Which of these 13 crystals of space group P6_3/mmc that contain germanium has a formation energy of -0.47 eV/atom, within 0.03 eV/atom? I calculate the formation energy one candidate at a time, with PBE in VASP.

From previous calculations, the candidates have the following mean nearest-neighbour distances:

```
candidate,mean nearest-neighbour distance (Å)
RuGe,2.43
Ni2Ge,2.40
MnPtGe,2.60
Ti3AlGe2,2.59
Mn3Ge,2.51
Pd2Ge,2.61
FeNiGe,2.42
Li9Ge4,2.59
LaMoGe3,2.71
Ga2GeC,2.33
Pt2Ge,2.60
YCdGe,2.86
FeGe,2.36
```

Among crystals of space group P6_3/mmc that contain germanium, a larger mean nearest-neighbour distance has mostly gone with a lower formation energy in earlier results. This guides my choice.

The first calculation, for MnPtGe, gives -0.29 eV/atom. That is above the target. Next is LaMoGe3, with a larger mean nearest-neighbour distance of 2.71 Å. Result: -0.48 eV/atom. This crystal meets the target. Done after two runs.